Target density of Mg2ZnO3 (P-3m1): scan over biaxial strain in the (0001) plane

The task was to find the biaxial strain in the (0001) plane at which the density of Mg2ZnO3 (P-3m1) reached 4.42 g/cm³, within 0.01 g/cm³. This was answered with calculations using PET-OMat-S in UPET. Runs could be carried out only at 0, +1, +2 and +3 %.

The search began with a run at 0 % and a result of 4.56 g/cm³. The result was too high, and it is known that stretching a crystal usually lowers its density. The search therefore moved to +1 %, which gave 4.49 g/cm³. Drawing a straight line through the last two results gave about +2.0 % for the target. The run at +2 %, the nearest possible setting, gave 4.42 g/cm³. That result was close enough to 4.42 g/cm³, so the search stopped after three runs.

All runs made so far are collected in the following table in the order they were carried out.

| strain (%) | density (g/cm³) |
|---|---|
| 0 | 4.56 |
| 1 | 4.49 |
| 2 | 4.42 |